Searching crystals that contain titanium for a target elastic constant C33

Which of these 8 crystals that contain titanium has an elastic constant C33 of 169.7 GPa, to within 10.0 GPa? We find out by calculating candidates one after another with PET-OMat-S in UPET 0.3.1.

Earlier calculations give the following formation energy for each candidate.

```
candidate  structure  formation energy (eV/atom)
Hf2TiC3       I4/mmm                     -0.9128
TiTaNb5N7       I4mm                     -1.0892
Hf2Ti4C5        R-3m                     -0.7035
TiWC2           P3m1                      0.0420
TiZnNiCu        P4mm                     -0.2256
TiCoNiSi6       P3m1                     -0.3741
Ti2Al3Co3        R3m                      0.0270
Ti3Co4Cu        R-3m                     -0.3379
```

Earlier results for crystals that contain titanium show that a higher formation energy mostly goes with a lower elastic constant C33. We use that to guide the choice. The first candidate is Ti2Al3Co3, and its elastic constant C33 comes out at 201.5 GPa. Too high. Next is TiWC2, whose formation energy is higher at 0.0420 eV/atom, and it gives 171.1 GPa. That matches the target of 169.7 GPa, and the search ends with this crystal.